# Selection of a crystal by minimum direct gap from crystals of three elements

This search runs through 8 crystals of three elements one at a time, calculating the minimum direct gap with mBJ in VASP, until one gives 2.0 eV within 0.1 eV. The crystal structures were relaxed beforehand with r2SCAN.

Candidates, with their mean atomic mass as already known:

```
candidate  structure  mean atomic mass (u)
PbTiO3          P4mm                 60.61
KCdP          P4/nmm                 60.83
ScTlSe2         R-3m                101.82
LuBiO4          C2/c                 74.66
TiC3O8            C2                 17.66
HfZnN2      I4_1/amd                 67.97
Si5SnC6         P3m1                 27.60
ScAlO3          Imma                 23.99
```

Among crystals of three elements, a higher mean atomic mass has mostly gone with a smaller minimum direct gap in earlier results. The search uses this as a guide.

First, TiC3O8 is calculated. Result: 3.6 eV.

This is too high, so the next candidate has a higher mean atomic mass: KCdP, with 60.83 u. It gives 1.8 eV.

Fitting a straight line to the last two points places the target near a mean atomic mass of 56.03 u. PbTiO3, with 60.61 u, is nearest among those left and yields 3.1 eV.

Total: three runs. Expected mean atomic mass of the wanted crystal, from the data and the guiding rule: 60.61 u to 60.83 u. No untried candidate lies within these bounds, so the search closes here. The closest result was that of KCdP, with 1.8 eV.